Calculations with LDA in CP2K were run for SnSeS (P6_3mc) to find the biaxial strain in the (0001) plane giving a volume per atom of 23.19 Å³, within 0.03 Å³. Only the settings -0.8, 0, +0.8 and +1.6 % were accessible to the calculations.

At +0.8 %, the first calculation gave 23.12 Å³.

The value at that point was too low. Since stretching a crystal usually gives it more volume, the next run used +1.6 %, which gave 23.28 Å³.

The search ended without a match. Between +0.8 % and +1.6 %, which are neighbours among the available settings, the result crossed 23.19 Å³, yet neither value was close enough. Of the two, +0.8 % was closer with 23.12 Å³. Interpolating linearly gave an estimate of about +1.15 %.